Question: which of 12 films that contain silicon has a work function of 4.45 eV, within 0.04 eV? We calculate the work function with PBE in VASP 6.6.1, one candidate at a time. Earlier calculations give the mean nearest-neighbour distance for each candidate, as follows.

| candidate | crystal structure | film | mean nearest-neighbour distance (Å) |
|---|---|---|---|
| PtSi(010) | Pnma | 9.1 Å | 2.3956 |
| CoIrSi4(101) | P4/mmm | 9.6 Å | 2.3291 |
| GaMoSi(0001) | P3_212 | 13.2 Å | 2.5752 |
| TiSi2(100) | Fddd | 6.0 Å | 2.4915 |
| NiSi(001) | – | 11 Å, Si at the surface | 2.2850 |
| ZrNiSi2(100) | Pmn2_1 | 3.9 Å | 2.4286 |
| TiTaSi2(100) | – | 7 Å, Ti at the surface | 2.5867 |
| Ta2NbSi6(001) | C222 | 13.2 Å | 2.5927 |
| CoIrSi2(001) | P2_1 | 13.9 Å | 2.3631 |
| Si5SnC2(010) | Cm | 5.4 Å | 2.0191 |
| NiPtSi2(100) | Pmn2_1 | 10.6 Å | 2.3284 |
| CeNi2SiGe(100) | I4mm | 4.1 Å | 2.3708 |

Among films that contain silicon, a larger mean nearest-neighbour distance has mostly gone with a smaller work function in earlier results, so the search uses that.

We start with GaMoSi(0001), which gives 4.11 eV.

Too low. So next a crystal with a smaller mean nearest-neighbour distance: ZrNiSi2(100), whose mean nearest-neighbour distance is 2.4286 Å. It gives 4.35 eV.

Linear estimate from the last two results: a mean nearest-neighbour distance of about 2.3675 Å. The closest remaining candidate is CeNi2SiGe(100) (2.3708 Å). Result: 3.88 eV.

CeNi2SiGe(100) went the wrong way, against the rule of thumb. The mean nearest-neighbour distance does not decide everything. We continue. Since that is too low, we pick a crystal with a smaller mean nearest-neighbour distance, namely Si5SnC2(010) at 2.0191 Å. It gives 4.93 eV.

Too high, so we go to a larger mean nearest-neighbour distance: NiSi(001) (2.2850 Å), which gives 4.46 eV.

This crystal meets the condition, and the search ends here.